For TiNbSbO6 (P-1), the goal is a strain normal to the plane of 0.31 %, with a tolerance of 0.07 %. The setting to vary is the biaxial strain in the (001) plane, and each run is a PBEsol calculation in VASP 6.6.1. The available runs cover -1, -0.5, +0.5 and +1 % and nothing in between.

At +0.5 %, the first calculation yields −0.35 %. The value so far is too low. Since a crystal that is stretched in a plane usually gets thinner across it, the next setting to try is −1 %, which gives 0.69 %. Drawing a straight line through the last two points puts the target near −0.45 %. The closest setting we can use is −0.5 %, and it yields 0.35 %. This lies close enough to the target to end the search.

The following table collects each run described so far, from first to last.

\begin{tabular}{lr}
\hline
strain (\%) & normal strain (\%) \\
\hline
0.5 & -0.35 \\
-1 & 0.69 \\
-0.5 & 0.35 \\
\hline
\end{tabular}